The question for LiZnP (half-Heusler) is which pressure gives a lattice parameter a of 5.558 Å within 0.010 Å. Runs with LDA in Quantum ESPRESSO 7.5 settle it. Calculations can be done at 0, 3, 6 and 12 GPa only, which sets the resolution of the answer.

At 0 GPa, the first result is 5.598 Å. So far the result is too high. It is known that pressure usually shortens the lattice parameters. This points to 6 GPa as the next setting, which yields 5.479 Å. A straight line through the last two runs reaches the target at about 2.0 GPa. The nearest available setting is 3 GPa, which gives 5.534 Å. The search ends without a match. Settings 0 GPa and 3 GPa are neighbours, and their results enclose 5.558 Å, yet both fall outside the tolerance. Closest is 3 GPa at 5.534 Å. Linear interpolation puts the target near 1.9 GPa.